## The electronic permittivity of crystals of space group Pm: a search for a set value

We search among 12 crystals of space group Pm for one with an electronic permittivity of 6.82. A difference of 0.10 is allowed. Each candidate is calculated in turn with PBE in VASP.

For each candidate, earlier calculations provide the minimum direct gap. The following table collects them.

\begin{tabular}{lr}
\hline
candidate & minimum direct gap (eV) \\
\hline
Ga3AlN4 & 2.217 \\
ScAlB2N4 & 1.918 \\
TaSbO5 & 1.726 \\
Al7GaN8 & 3.686 \\
La2YScO6 & 3.602 \\
Al2AsP & 1.413 \\
ScAl7N8 & 3.884 \\
YGa3N4 & 1.439 \\
Mg2ZnCdTe4 & 1.389 \\
Al7BN8 & 3.922 \\
Si7SnC8 & 1.576 \\
YGaH2O4 & 3.267 \\
\hline
\end{tabular}

For crystals of space group Pm, earlier results link minimum direct gap and electronic permittivity. Where the minimum direct gap is larger, the electronic permittivity is mostly lower. This helps us pick candidates. We begin with Ga3AlN4 and obtain 5.55. The value is below the target. Next comes Mg2ZnCdTe4, whose minimum direct gap is smaller at 1.389 eV. The result is 6.88. So this is the crystal we were looking for.